For Nb3Si (I-4), the aim is a density of states near the Fermi level of 0.818 states/eV per atom, within 0.004 states/eV per atom. The biaxial strain in the (001) plane is varied, and each setting is calculated with PBE in VASP. The accessible settings are limited to -2.25, -1.5, -0.75 and 0 %.

A first run at 0 % gives 0.825 states/eV per atom. The opening run, at an outermost setting, returned a value above the target. All remaining candidates lie on one side of it. The search continues with -1.5 %, which gives 0.737 states/eV per atom.

One result at -1.5 % and one at 0 % lie on either side of the target. An intermediate run at -0.75 % gives 0.815 states/eV per atom. The target of 0.818 states/eV per atom is thus met within the tolerance. The search ends after three runs.